Problem: find the biaxial strain in its plane at which the band gap of As2Se3 (single layer) reaches 1.14 eV within 0.01 eV. The band gap is calculated with HSE06@PBE in GPAW 26.7.0. Structures: relaxed with r2SCAN prior to these calculations. Only the settings -1.2, 0, +1.2 and +2.4 % can be computed.

At +1.2 % the calculation yields 1.05 eV.

The value is below the target. To find which way the setting must move, a second run is made at -1.2 %, which gives 1.20 eV.

A straight line through the last two runs reaches the target at about -0.2 %. The nearest available setting is 0 %, which gives 1.14 eV.

The value at 0 %, 1.14 eV, satisfies the target of 1.14 eV.